We ask at which biaxial strain in its plane the film height of Pt3SeS5 (single layer) reaches 2.47 Å, within 0.01 Å. We answer this with PBEsol calculations in Quantum ESPRESSO 7.5. Calculations are available only at 0, +0.75, +1.5 and +2.25 %.

The initial setting is 0 %. It yields 2.57 Å. The first run used a setting at one end of the range and gave a value that is too high. Only settings on one side remain. The next run therefore uses +0.75 %, which gives 2.53 Å. The change moved toward the target but fell short. The next run goes further, to +2.25 %. This yields 2.47 Å. The search is complete after three runs, as this result lies within the tolerance.